We search 13 crystals of space group Pmn2_1 for one with a band gap of 1.261 eV within 0.200 eV, calculating the band gap with HSE06 in VASP for one candidate at a time. We use crystal structures that were previously relaxed with PBEsol. The following table gives the mean atomic mass of each candidate, available before the search.

| candidate | mean atomic mass (u) |
|---|---|
| MgCu2SiSe4 | 61.9 |
| Li2AlFeO4 | 20.1 |
| OsTeSe | 132.3 |
| CdPbS2 | 95.9 |
| FePI | 71.2 |
| HgSO4 | 49.4 |
| ScNbO4 | 33.6 |
| Ga2PN | 46.1 |
| YTi2AuO6 | 47.8 |
| AlHO2 | 15.0 |
| InHO2 | 37.0 |
| Cd2SeS | 84.0 |
| GaHO2 | 25.7 |

We rely on earlier results for crystals of space group Pmn2_1, in which a higher mean atomic mass mostly accompanies a smaller band gap, to select among the candidates.

The first candidate, Cd2SeS, gives 1.809 eV. To bring the value down, we select CdPbS2, whose mean atomic mass of 95.9 u is higher, and obtain 1.786 eV. Since the result is too high, the next candidate has a higher mean atomic mass. For OsTeSe (132.3 u), we obtain 1.154 eV. This crystal is the one sought, and the search ends.